At what biaxial strain in the (001) plane is the in-plane stress of Si5GeN8 (I-4) equal to −9.9 GPa, within 1.0 GPa? We answer with SevenNet-l3i5 runs in SevenNet 0.13.0. The search is restricted to -3, -1.5, +1.5 and +3 %, since no other settings can be run.

Start at −1.5 %: the result is −5.1 GPa.

So far the result is too high, and more stretching needs more tensile stress. This points to −3 %, which gives −10.1 GPa. Close enough to −9.9 GPa, within the tolerance. Done.